Among 12 crystals that contain zirconium, the workflow seeks one with an elastic constant C13 within 5.00 GPa of 147.80 GPa, calculating the elastic constant C13 with PET-OMat-S in UPET 0.3.1 for one candidate at a time. The formation energy of every candidate is known from earlier calculations and is listed below.

| candidate | formation energy (eV/atom) |
|---|---|
| ZrTiNbN3 (I4mm) | −1.48 |
| Zr2PN (R-3m) | −1.48 |
| Zr3HfCN3 (R3m) | −1.62 |
| ZrCrCN (P4/mmm) | −0.59 |
| ZrNb3N4 (R-3m) | −1.14 |
| Zr4Al2CN (P-3m1) | −0.92 |
| BaLu2Zr (P-6m2) | 0.25 |
| ZrSn3Se8 (R-3m) | −0.55 |
| ZrPdRuSi2 (I-4m2) | −0.77 |
| Zr2TiNbN4 (P4/mmm) | −1.55 |
| Zr3Ta2Al (R32) | 0.06 |
| Mg2ZrVS6 (R3) | −1.19 |

Among crystals that contain zirconium, earlier results show that a higher formation energy mostly goes with a lower elastic constant C13. This guides the choice of candidates.

Zr2PN comes first and gives 117.50 GPa.

Too low. A candidate with a lower formation energy is next, Zr3HfCN3 (−1.62 eV/atom), which gives 149.07 GPa.

With this crystal the target 147.80 GPa is met, and the search ends after two runs.